At what share of N replaced by C is the volume per atom of TaN (WC type) equal to 11.32 Å³, within 0.03 Å³? We answer with PBEsol runs in VASP. The search is restricted to 0, 33.3, 66.7 and 100 %, since no other settings can be run.

Start at 66.7 %: the result is 11.08 Å³. The value is below the target, but one point gives no direction. A second run at 33.3 % gives 10.84 Å³.

Moving this way made things worse. A run at 100 %, on the other side, gives 11.34 Å³. This is within the tolerance, and the search stops here, after three runs.